We look for a crystal among 11 crystals of four elements with a band gap of 4.0 eV. A result within 0.2 eV counts. Each candidate is calculated on its own with HSEsol in VASP 6.6.1. Before these calculations, the structures had been relaxed with a different method, PBEsol.

For each candidate, the mean atomic mass is known in advance. The values are listed here.

```
candidate           mean atomic mass (u)
LuV2BiO8 (I-4)                        51
GaInCu2O4 (R-3m)                      47
Cu2ZnSnS4 (I-4)                       55
LaYGa2O6 (R32)                        46
ZrHf2TiO8 (I-42m)                     52
Cu2HgSnTe4 (Fmm2)                    120
ZrHfTi2O8 (C2)                        41
Ge3TeSeS (Cm)                         76
SbAsTe2S (R3m)                        97
CdCu2SnTe4 (I-42m)                   109
Al3GaAg4O8 (R-3m)                     44
```

For crystals of four elements, earlier results show that the mean atomic mass and the band gap mostly move in opposite ways. So a higher mean atomic mass points to a smaller band gap. I chose candidates with this in mind.

The first candidate is Cu2ZnSnS4. Its band gap comes out as 1.2 eV. The value is too low, so the next crystal needs a lower mean atomic mass. We try Al3GaAg4O8 (44 u) and get 2.6 eV. That value is too low. We move to a lower mean atomic mass and take ZrHfTi2O8, whose mean atomic mass is 41 u. The result is 4.0 eV. This is within the tolerance of the target. So this is the crystal we were looking for.